# Finding the biaxial strain in the (001) plane that gives a target in-plane stress for Co2SiGe (P2_1)

The aim is the biaxial strain in the (001) plane at which Co2SiGe (P2_1) has an in-plane stress of 3.549 GPa (tolerance 0.400 GPa). Runs were done with PBEsol in VASP 6.6.1. The setting can only take the values -1, -0.5, +0.5 and +1 %.

Starting at -0.5 % gives -1.865 GPa. The last value is too low, and more stretching needs more tensile stress. The next setting is therefore +1 %, with a result of 3.439 GPa. The target was 3.549 GPa, and this result is within the tolerance, which ends the search.